The aim was to find which of 14 crystals of space group I-42d had a Young's modulus of 85.18 GPa, within 6.00 GPa. The Young's modulus was calculated for one candidate at a time with PBEsol in VASP 6.6.1. For each candidate, the volume per atom from earlier calculations is given here.

| candidate | volume per atom (Å³) |
|---|---|
| CdSiAs2 | 23.78 |
| MgSiAs2 | 23.38 |
| ZnGeAs2 | 22.43 |
| AgGaS2 | 20.92 |
| CaSiN2 | 11.92 |
| TiAlN2 | 11.22 |
| Hg2TeSe | 31.70 |
| MgGeAs2 | 24.64 |
| BSi2As | 16.16 |
| MgSnAs2 | 27.57 |
| NaGaSe2 | 26.12 |
| GaInN2 | 13.27 |
| BeSnAs2 | 21.97 |
| AlCuS2 | 18.07 |

For crystals of space group I-42d, earlier results indicated that the Young's modulus is mostly lower where the volume per atom is larger. This was used to pick candidates.

1. ZnGeAs2 was taken as the first candidate. Its Young's modulus was 100.33 GPa.
2. This was too high, so a crystal with a larger volume per atom came next: CdSiAs2, with a volume per atom of 23.78 Å³. It gave 83.40 GPa.

The value was within the tolerance, so this crystal was taken as the result of the search.